Target: a volume per atom of 17.31 Å³, with a tolerance of 1.00 Å³. Candidates: 13 crystals that contain bromine. Each is calculated in turn with LAK in VASP 6.6.1. Here are the candidates with their known mean atomic masses:

| candidate | mean atomic mass (u) |
|---|---|
| Sr2CaAsBr3 (P4/mmm) | 76 |
| CsPbBr3 (cubic perovskite) | 116 |
| CsRbPb2Br6 (P4/mmm) | 111 |
| Cs4GePb3Br12 (Im-3m) | 109 |
| AgBr (rock salt) | 94 |
| KBrO3 (R3m) | 33 |
| Cs2Cd2Br5Cl (I4/mmm) | 93 |
| Tl3BrCl2 (P-6m2) | 127 |
| Cs2Cd2Br3Cl3 (R-3m) | 84 |
| K2PbBr6 (P4/mnc) | 85 |
| TlHgBr3 (cubic perovskite) | 129 |
| Cs2MgCdBr6 (P-3m1) | 88 |
| LiBrO3 (R3m) | 27 |

Earlier results for crystals that contain bromine point to a trend. A higher mean atomic mass mostly comes with a larger volume per atom, so we pick candidates accordingly.

We start with Tl3BrCl2. Its volume per atom comes out as 35.96 Å³. The value is above the target. A lower mean atomic mass is therefore sought, and KBrO3 (33 u) is calculated next, giving 16.64 Å³. This is the crystal we were looking for, so the search ends here.